The search seeks, among 11 crystals that contain beryllium, one with an effective hole mass of 0.414 mₑ to within 0.020 mₑ, calculating each candidate in turn with PBE in the unnamed plane-wave code. The band gap of each candidate, known from earlier calculations, is listed below.

```
candidate      structure  band gap (eV)
ZnBe3Se3S            R3m            2.6
Be3HgSeS3           P3m1            1.2
Zn6Be4Te6Se3S         Pm            0.8
CaBe2AsP            C2/m            0.6
BeSnP2             I-42d            0.9
Zn4Be4SeS7          P3m1            2.0
ZnBe3Te3S            R3m            1.8
Zn6Be4Te6SeS3         Pm            0.5
ZnBe3Te2S2           R3m            1.7
MgBe3O4             Amm2            5.3
ZnBe3Te2SeS           Cm            1.6
```

Earlier results for crystals that contain beryllium show that those with a larger band gap mostly have a larger effective hole mass, which guides the choice of candidates.

MgBe3O4 is taken first and gives 1.305 mₑ. To lower the result, ZnBe3Te2SeS, with a smaller band gap of 1.6 eV, is calculated next: 0.319 mₑ. From the last two results, a linear estimate gives a band gap of about 2.0 eV. The closest candidate left is Zn4Be4SeS7 (2.0 eV), which gives 0.432 mₑ. This meets the target of 0.414 mₑ within the tolerance, so the crystal is the one looked for.